# What biaxial strain in the (001) plane gives NaZnF3 (Pnma) the band gap we want?

The question here is which biaxial strain in the (001) plane brings the band gap of NaZnF3 (Pnma) to 4.606 eV, within 0.009 eV. We answer it with r2SCAN calculations in GPAW. Results can be obtained for -3, -1.5, 0, +1.5 and +3 % and nothing in between.

The search opens at 0 %, with a result of 4.586 eV.

The value is below the target, and it is not yet clear which way the setting should change. At -3 % the result is 4.647 eV.

A straight line through the last two runs reaches the target at about -1.0 %. The nearest available setting is -1.5 %, which gives 4.630 eV.

No setting hits the target. The target of 4.606 eV lies between the results for -1.5 % and 0 %, two neighbouring settings, yet neither comes within the tolerance. The closest is 0 %, at 4.586 eV. A straight line between the two results would reach the target at about -0.7 %.